Calculations with PBE+D3(BJ) in VASP 6.6.1 show at which share of Br replaced by Cl the density of BiSBr (Pnma) comes to 6.63 g/cm³, within 0.03 g/cm³. We can compute results at 0, 25, 50, 75 and 100 %, and at no other setting.

A first run at 50 % gives 6.35 g/cm³. This lies below the target. To learn which way to go, a second run follows at 100 %. It yields 6.05 g/cm³. Drawing a straight line through the last two results gives about 3 %. The run at 0 %, the nearest setting, yields 6.63 g/cm³. The value falls within the tolerance. The search took three runs in all.

All runs described above are listed here in order.

| share replaced (%) | density (g/cm³) |
|---|---|
| 50 | 6.35 |
| 100 | 6.05 |
| 0 | 6.63 |